# Data on Ti (P6/mmm): thickness of a film with (0001) faces and the resulting density of states near the Fermi level

The question is which thickness of a film with (0001) faces gives Ti (P6/mmm) a density of states near the Fermi level of 1.9 states/eV per atom, within 0.1 states/eV per atom. It is answered by calculations with PBEsol, carried out in GPAW 26.7.0. Calculations are available only at the following settings: 3.7, 6.5, 9.3 and 12.1 Å.

The search begins at 12.1 Å, which gives 1.0 states/eV per atom. The search proceeds to 6.5 Å and obtains 1.3 states/eV per atom. This follows from the first run, made at the edge of the range, having returned too low a value, which left only one side to explore. The change was in the right direction but too small. Going on to 3.7 Å gives 2.0 states/eV per atom. The result agrees with the target of 1.9 states/eV per atom within the tolerance, so the search stops here.